## Films with (10-10) faces: selection by surface energy

Calculations with PBE in VASP, made for one candidate at a time, are used to identify which of 9 films with (10-10) faces has a surface energy of 2.017 J/m², within 0.080 J/m². Earlier calculations give the mean nearest-neighbour distance of each candidate, as listed below.

```
candidate        crystal structure    film  mean nearest-neighbour distance (Å)
ScInO3(10-10)             P6_3/mmc   6.0 Å                                2.075
ZnSe(10-10)               wurtzite   3.5 Å                                2.404
ScAlN2(10-10)                 R-3m   3.5 Å                                1.948
RbC8(10-10)                 P6/mmm  12.9 Å                                1.630
TaMoN2(10-10)                P-3m1  10.0 Å                                2.148
Ni2Ge(10-10)              P6_3/mmc  10.5 Å                                2.382
Al2PN(10-10)                  R-3m   5.5 Å                                1.962
TiNb2CN2(10-10)              P-3m1   5.4 Å                                1.992
AgAu(10-10)                   R-3m   4.2 Å                                2.848
```

Among films with (10-10) faces, a larger mean nearest-neighbour distance has mostly gone with a lower surface energy in earlier results. The choice of candidate follows this. The search starts with ScInO3(10-10), whose surface energy is found to be 0.934 J/m². The value is below the target. Moving to a smaller mean nearest-neighbour distance, the search turns to ScAlN2(10-10) (1.948 Å), which gives 2.043 J/m². This crystal is therefore the one sought, and the search ends.